The target is a density of 6.02 g/cm³ for Sr2NbRuO6 (I4/m), with a tolerance of 0.01 g/cm³. The setting varied is the biaxial strain in the (001) plane. Each run uses r2SCAN in VASP 6.6.1. Calculations could be carried out at -1.6, -0.8, 0, +0.8 and +1.6 % and at no other settings.

The starting point is 0 %. It gives 6.13 g/cm³. The result so far is too high. It is known that stretching a crystal usually lowers its density. The next run therefore uses +0.8 %. It gives 6.08 g/cm³. The last two runs suggest, on a straight line, a setting of about +1.76 %. The closest available choice is +1.6 %, which gives 6.02 g/cm³. This value meets the target of 6.02 g/cm³ within the tolerance. The search is complete.